The task is to find, among 9 crystals of three elements, one with a net spin moment per atom of 0.06 μB (within 0.01 μB). Candidates are calculated one by one using MS2 in GPAW. Before the calculations, each structure was relaxed with PBE+D3(BJ). Here is the density of states near the Fermi level of each candidate, from earlier calculations.

| candidate | DOS within 0.2 eV of the Fermi level (states/eV per atom) |
|---|---|
| MoAsF (P-6m2) | 0.61 |
| NbVS4 (P-6m2) | 0.45 |
| ReWSe4 (P-6m2) | 0.57 |
| TaVTe4 (P2/m) | 0.43 |
| ReTeSe (P-6m2) | 0.87 |
| VMoS4 (P-6m2) | 0.15 |
| MoSbF (P-6m2) | 0.69 |
| VWS4 (P-6m2) | 0.15 |
| VAsBr (P3m1) | 0.36 |

In earlier results for crystals of three elements, the net spin moment per atom was mostly smaller where the density of states near the Fermi level was higher. This helps decide which candidate to try.

Candidate one is VWS4, which gives 0.15 μB. Since the result is too high, we turn to VAsBr, which has a higher density of states near the Fermi level (0.36 states/eV per atom). It gives 0.34 μB. VAsBr went the wrong way, which shows that the density of states near the Fermi level alone does not settle it. Since the result is too high, we turn to ReTeSe, which has a higher density of states near the Fermi level (0.87 states/eV per atom). It gives 0.07 μB. This crystal meets the target, and we stop.